Calculations with r2SCAN, run in VASP 6.6.1, are used to locate the pressure at which the maximum zone-centre phonon frequency without LO shift of MnGa (P4/mmm) comes to 246 cm⁻¹, with a tolerance of 2 cm⁻¹. Calculations are available at 0, 3, 6 and 9 GPa and at no other settings.

We begin at 3 GPa, where the calculation yields 261 cm⁻¹. The value exceeds the target, but one run alone does not reveal which way the setting should change. A second run at 6 GPa gives 278 cm⁻¹. According to a straight line through the two most recent results, the target lies at about 0.4 GPa. Since the nearest setting available is 0 GPa, the next run is made there and gives 247 cm⁻¹. Since this falls within the tolerance, the search is complete.